This search goes through 10 crystals that contain bismuth to find one with a minimum direct gap of 1.080 eV, within 0.060 eV. Candidates are calculated one by one with MS2, using VASP 6.6.1. Before these calculations, the structures had been relaxed with PBEsol, which is a different method.

Below, the candidates are listed together with their mean atomic mass, which is known beforehand.

```
candidate           mean atomic mass (u)
AgBi2S3Br (P2_1/m)                100.27
Ca4BiSbO (I4mm)                    72.44
Ca3BiN (Pm-3m)                     68.64
Ba2NbBiO6 (Pmm2)                   67.25
Bi2Se3 (Pnma)                     130.97
Sr2NbBiO6 (Pmm2)                   57.31
NbPb2BiO6 (Pmm2)                   81.23
Ca2NbBiO6 (Pmm2)                   47.80
LaAl2BiO6 (P-3m1)                  49.78
LaGa2BiO6 (P-3m1)                  58.33
```

For crystals that contain bismuth, earlier results give a useful rule: when the mean atomic mass is higher, the minimum direct gap is mostly smaller. The choice below follows this rule.

1. The first candidate is Ba2NbBiO6. Its minimum direct gap comes out as 2.356 eV.
2. Too high. Following the rule of thumb, we pick AgBi2S3Br, with a higher mean atomic mass of 100.27 u. The result is 1.411 eV.
3. The result is above the target. The next choice is a crystal with a higher mean atomic mass: Bi2Se3, at 130.97 u. It gives 1.115 eV.

This result is within the tolerance, so this is the crystal being sought.